## Search among crystals that contain lithium for a target band gap

HSE06@PBE calculations in GPAW 26.7.0 are run one candidate at a time to find which of 9 crystals that contain lithium has a band gap of 9.55 eV, within 0.30 eV. Relaxation of the structures had been done with PBEsol in advance. For every candidate, the mean atomic mass is known in advance:

```
candidate	mean atomic mass (u)
LiGeNO (Pca2_1)	27.39
NaLi2F3 (Immm)	15.64
Li2ZrF6 (P-31m)	24.34
NaLiP2Se4 (Cm)	50.97
Cs4NaLiSb2Cl12 (I4/mmm)	61.52
Li6AsPO8 (P23)	17.22
KLiTa2O6 (R32)	50.39
Cs2LiBiBr6 (Fm-3m)	96.12
CaLiN (Pnma)	20.34
```

Among crystals that contain lithium, a higher mean atomic mass has mostly gone with a smaller band gap in earlier results. The search uses this as a guide. Li6AsPO8 is the first candidate. Its band gap is 6.38 eV. Since the result is too low, NaLi2F3 is chosen for its lower mean atomic mass (15.64 u). It gives 9.77 eV. This is within the tolerance of the target, so this crystal is the one sought.